### Searching crystals of four elements for one with a wanted shear modulus

I looked for a crystal with a shear modulus of 27.7 GPa, within 4.0 GPa, among 15 crystals of four elements, working through them one at a time with PET-OMat-S in UPET 0.3.1. Earlier calculations give the mean nearest-neighbour distance for every candidate, and I have collected these in the following table.

| candidate | mean nearest-neighbour distance (Å) |
|---|---|
| La2Ni4SiGe3 (Amm2) | 2.516 |
| K2TiMoO6 (P4/mmm) | 2.095 |
| ZrZnCu2S4 (I-4) | 2.341 |
| NbCu3Te2S2 (Cmm2) | 2.372 |
| MnCrSbP (P3m1) | 2.472 |
| CoNi2Cu2Pt (P3m1) | 2.504 |
| Mg3ZnSi4N8 (P1) | 1.834 |
| CoNiSiGe (Pmc2_1) | 2.309 |
| MgCdSeS (Pmm2) | 2.537 |
| BaPd2AsP (P4mm) | 2.671 |
| Ta2NbMo2C5 (I4/mmm) | 2.201 |
| Y2AgAuSb4 (P-4m2) | 3.026 |
| ZnCdHgTe3 (Imm2) | 2.784 |
| VCo2Ni2Mo (C2) | 2.518 |
| Sr2ZrCrO6 (P4/mmm) | 2.122 |

For crystals of four elements, earlier results show the mean nearest-neighbour distance and shear modulus mostly move in opposite directions: where the mean nearest-neighbour distance is larger, the shear modulus is mostly lower. That guided the choice.

1. I started with VCo2Ni2Mo, whose shear modulus came out at 81.7 GPa.
2. That is too high, so next I took a crystal with a larger mean nearest-neighbour distance: ZnCdHgTe3, whose mean nearest-neighbour distance is 2.784 Å. It gave 15.6 GPa.
3. A straight line through the last two results puts the target at a mean nearest-neighbour distance of about 2.735 Å. Of the crystals left, BaPd2AsP comes nearest, at 2.671 Å, and it gave 25.9 GPa.

That matches 27.7 GPa, so this crystal is the one the search was after.